Among 9 crystals that contain niobium, we seek one with a volume per atom of 14.76 Å³ within 0.60 Å³. The calculations use LDA as implemented in VASP, one candidate at a time. The mean atomic mass is already known for every candidate, as listed below.

| candidate | structure | mean atomic mass (u) |
|---|---|---|
| NbRu3C | Pm-3m | 82 |
| Nb5Pd3 | I4/mmm | 98 |
| NbW | Cmmm | 138 |
| NbTe4 | P4/mcc | 121 |
| NbSi | CsCl type | 60 |
| Nb2AlC | P6_3/mmc | 56 |
| NbAu2 | P6/mmm | 162 |
| NbRu | CsCl type | 97 |
| NbTe | zinc blende | 110 |

Among crystals that contain niobium, those with a higher mean atomic mass mostly have a larger volume per atom, according to earlier results. The search uses this trend.

The first candidate is NbW. Its volume per atom comes out as 16.18 Å³.

The value lies above the target, so we move to a lower mean atomic mass. NbTe has 110 u and gives 29.24 Å³.

Contrary to the trend, NbTe takes us further from the target. This shows that the mean atomic mass does not decide everything. We continue. Since the value is above the target, we try Nb2AlC, with a lower mean atomic mass of 56 u. This gives 14.07 Å³.

We draw a straight line through the last two results. It places the target near a mean atomic mass of 58 u. The nearest remaining candidate, NbSi at 60 u, gives 15.04 Å³.

The search is complete after four runs, as this crystal meets the target within the tolerance.